Which pressure brings the minimum direct gap of Si11Ge3 (Imm2) to 0.258 eV? We accept results within 0.005 eV. Each run is done with VASP at the PBEsol level. Runs are only possible at 0, 1.5, 3 and 6 GPa.

Run 1 is at 1.5 GPa and gives 0.337 eV. Too high so far. We do not yet know which way to move, so we test 0 GPa. This gives 0.365 eV. Drawing a straight line through the last two results gives about 5.7 GPa. The next run is at 6 GPa, the nearest option. The result is 0.257 eV. That is close enough to 0.258 eV. We stop after three runs.